Among 13 crystals that contain indium, we look for one with an effective electron mass of 0.171 mₑ within 0.010 mₑ. r2SCAN calculations in VASP handle one candidate after the other.

The following table lists the minimum direct gap for each candidate, taken from earlier calculations.

```
candidate  structure  minimum direct gap (eV)
AlIn3AsP3       P3m1                     1.07
ZnIn2Se4       I-42m                     1.35
Y2Sc2InN5        R3m                     1.69
Al3InSbP3       Pmm2                     1.25
Y3Sc2InN6         Cm                     1.03
Sc3In2N5         R3m                     1.38
InBr            Cmcm                     1.63
In2BN3          P3m1                     0.51
InCdS2Br        C2/m                     1.89
Al3InO6           R3                     4.56
AlInCu2S4      P-3m1                     1.56
Ga2InAs3       I-4m2                     0.47
Sc3In4BN8       P3m1                     0.66
```

For crystals that contain indium, earlier results link a larger minimum direct gap to a larger effective electron mass in most cases, and the choice of the next candidate follows this trend.

1. First, we calculate Ga2InAs3 and obtain 0.031 mₑ.
2. That is too low, so the next candidate has a larger minimum direct gap: AlInCu2S4, at 1.56 eV. It gives 0.346 mₑ.
3. A linear estimate from the last two results places the target near a minimum direct gap of 0.95 eV. The closest remaining candidate is Y3Sc2InN6, at 1.03 eV, which yields 0.293 mₑ.
4. Since the value is too high, we move to a smaller minimum direct gap and calculate In2BN3 (0.51 eV), which yields 0.102 mₑ.
5. A straight line through the last two results puts the target at a minimum direct gap of about 0.70 eV. Among the remaining candidates, Sc3In4BN8 comes nearest (0.66 eV), and it gives 0.185 mₑ.

The results so far and the search rule suggest that the wanted crystal should have a minimum direct gap between 0.51 eV and 0.66 eV. No untried candidate falls in this range, so the search stops here. Across five runs, the closest value is 0.185 mₑ, for Sc3In4BN8.